The question is this. At which biaxial strain in the (001) plane does the in-plane stress of EuAl3Ga (I-4m2) reach 0.9 GPa, within 0.2 GPa? We answer it with calculations using PBEsol in VASP 6.6.1. Runs can only be made at -2, -1, +1 and +2 %.

At -1 %, the starting point, the value comes out as -0.8 GPa.

Here the result is too low. Since more stretching needs more tensile stress, we can tell where to look rather than guess. The next run uses +1 %, and it yields 0.9 GPa. That value is near enough to the target, so we stop after two runs.